Find which of 12 crystals of space group P-6m2 has a band gap within 0.09 eV of 1.11 eV. Each candidate is calculated in turn, using HSE06@PBE in GPAW 26.7.0. All structures were first relaxed using rVV10.

The mean atomic mass, already known for each candidate, is listed below.

```
candidate,mean atomic mass (u)
Al3BN4,18.47
WMoSe4,99.28
W3MoS8,75.33
WMoTe2Se2,115.49
WMo3S8,60.68
WMoS4,68.01
AlB3N4,14.43
CdZnS2,60.48
WMo3Se8,91.95
AlN,20.49
ZnSnS2,62.05
WMoTe4,131.70
```

Among crystals of space group P-6m2, a higher mean atomic mass has mostly gone with a smaller band gap in earlier results, and we use this to choose.

1. The first candidate is ZnSnS2. Its band gap comes out at 1.23 eV.
2. Above target, so the next candidate has a higher mean atomic mass. This is W3MoS8, at 75.33 u, giving 1.43 eV.
3. Against expectation, W3MoS8 moved away from the target. The mean atomic mass is therefore not decisive on its own. The search continues. Since the value exceeds the target, we choose a higher mean atomic mass: WMo3Se8 (91.95 u), which gives 1.28 eV.
4. A straight line through the last two results puts the target at a mean atomic mass of about 110.79 u. Of those left, WMoTe2Se2 is nearest (115.49 u) and gives 1.16 eV.

We have found the crystal matching 1.11 eV, after four runs.